Biaxial strain in the (0001) plane as a control on the in-plane stress of LaAlO3 (R-3c)

The question here concerns LaAlO3 (R-3c): for what biaxial strain in the (0001) plane is its in-plane stress equal to -9.941 GPa, within 0.900 GPa? I address it with PBEsol, as implemented in VASP. Calculations are available only at the following settings: -2, -1, +1 and +2 %.

The first run, at -1 %, gives -4.558 GPa. It is known that more stretching needs more tensile stress. With the current value too high, this points me towards -2 %, where the result is -9.460 GPa. This lies within the tolerance of the target, so I end the search here, after two runs.